Among 13 crystals of space group F-43m that contain silver, the search looks for a density of 9.624 g/cm³, within 0.300 g/cm³. Each candidate receives its own calculation with PET-MAD-S 1.6 in UPET.

The following table lists the mean atomic mass of each candidate, which is already known.

| candidate | mean atomic mass (u) |
|---|---|
| TiInAgPd | 94.24 |
| CsRbInAgF6 | 55.51 |
| In5AgS8 | 67.03 |
| CsRbAgBiF6 | 64.92 |
| NiAg2Sn | 98.29 |
| CsKInAgCl6 | 60.74 |
| InCu2Ag | 87.45 |
| LuYAgOs | 140.49 |
| Li2AlAg | 37.18 |
| CsKAgBiBr6 | 96.83 |
| CsRbInAgBr6 | 92.05 |
| Ag2AuBi | 155.42 |
| AlAg2Pd | 87.29 |

The search relies on a trend from earlier results for crystals of space group F-43m that contain silver: where the mean atomic mass is higher, the density is mostly higher as well.

The search starts with TiInAgPd, whose density comes out at 9.164 g/cm³. The value is too low, so CsKAgBiBr6, with a higher mean atomic mass of 96.83 u, comes next and gives 4.494 g/cm³. CsKAgBiBr6 moves the result away from the target, which shows that the mean atomic mass alone does not decide the outcome. Since the value lies below the target, the search picks Ag2AuBi, whose mean atomic mass of 155.42 u is higher. It gives 12.521 g/cm³. The last two results, joined by a straight line, point to a mean atomic mass of about 134.27 u. LuYAgOs (140.49 u) lies nearest and gives 11.276 g/cm³. Since the value lies above the target, the search picks NiAg2Sn, whose mean atomic mass of 98.29 u is lower. It gives 9.922 g/cm³. The search ends here, after five runs, with this crystal as the answer.